At what thickness of a film with (110) faces does the mean nearest-neighbour distance of InN (zinc blende) come to 2.109 Å, within a tolerance of 0.002 Å? This is settled by calculations at the r2SCAN level in VASP. Calculations are, however, available only at 5.3, 7.1, 8.8 and 10.6 Å, so the answer must be drawn from these settings alone.

A first calculation at 8.8 Å produces 2.121 Å.

The value exceeds the target. Since one run alone does not reveal the direction of change, a further calculation is performed at 5.3 Å, yielding 2.092 Å.

As the target is bracketed by 5.3 Å and 8.8 Å, the next point is taken at 7.1 Å, within that interval, giving 2.109 Å.

This agrees with the target of 2.109 Å to within the tolerance, and the search ends after three runs.